Here, 8 crystals of four elements are candidates for a band gap of 4.2 eV, with a tolerance of 0.2 eV. Their band gaps are calculated singly with G0W0@PBE, run in VASP 6.6.1, until one fits. All structures entered the calculations already relaxed, the relaxation having been done with r2SCAN.

The mean atomic mass is already known for each candidate and is listed in the following table.

| candidate | structure | mean atomic mass (u) |
|---|---|---|
| BaCaZr2O6 | Cmmm | 45.6 |
| SrCaZr2O6 | Imm2 | 40.6 |
| ZnGe2SnO7 | C2 | 40.1 |
| K2NaRhF6 | Fm-3m | 31.8 |
| ZnGa2SnN4 | Pm | 47.4 |
| Na2SrGeS4 | I-42m | 41.8 |
| Ga6SbAs3P2 | Cm | 68.9 |
| ZrTiCo2As2 | P-4m2 | 67.8 |

The choice of candidates is guided by a trend seen in earlier results for crystals of four elements, in which a higher mean atomic mass is mostly accompanied by a smaller band gap.

The first calculation, for ZrTiCo2As2, yields 1.3 eV. Too low, then. Moving to a lower mean atomic mass leads to ZnGa2SnN4 (47.4 u), for which the calculation returns 1.0 eV. Contrary to expectation, ZnGa2SnN4 lies further from the target. The mean atomic mass alone does not decide the outcome, and the search goes on. Since the value is too low, the next candidate should have a lower mean atomic mass. K2NaRhF6, with 31.8 u, gives 5.9 eV. A linear estimate from the last two results gives a mean atomic mass of about 37.2 u. ZnGe2SnO7 is nearest among those left. Its mean atomic mass is 40.1 u, and it gives 4.2 eV. This is the crystal the search was meant to find, and it took four runs to reach it.